The effective hole mass of crystals of space group Imm2: a screening study

Calculations with PBEsol in GPAW are made one candidate at a time to find which of 10 crystals of space group Imm2 has an effective hole mass of 0.45 mₑ, within 0.06 mₑ.

For each candidate, the minimum direct gap from previous calculations is given in the table below.

| candidate | minimum direct gap (eV) |
|---|---|
| HfSi2PbO8 | 1.452 |
| Mg2Zn3O5 | 1.361 |
| AlGaInAs3 | 0.476 |
| BaSc2TiO6 | 2.938 |
| SiGe2SnO8 | 1.708 |
| Zr2SiSnO8 | 2.483 |
| Al2GaSbAs2 | 1.064 |
| HfSi2SnO8 | 2.840 |
| MgZn2Se3 | 1.617 |
| Be2HgSeS2 | 1.200 |

Earlier results for crystals of space group Imm2 show that a larger minimum direct gap mostly comes with a larger effective hole mass. This trend guides the choice of candidates.

The first candidate is Mg2Zn3O5, with a calculated effective hole mass of 1.19 mₑ.

Too high. Moving to a smaller minimum direct gap, the next candidate is Al2GaSbAs2 (1.064 eV), with a result of 0.17 mₑ.

Linear estimation from the last two results places the target near a minimum direct gap of 1.146 eV. The closest remaining candidate is Be2HgSeS2, at 1.200 eV, which gives 0.71 mₑ.

Outcome of the screening: no match. Expected range of minimum direct gap, from the results and the search rule: 1.064 eV to 1.200 eV. Untried candidates in that range: none. Closest computed value: 0.71 mₑ, for Be2HgSeS2.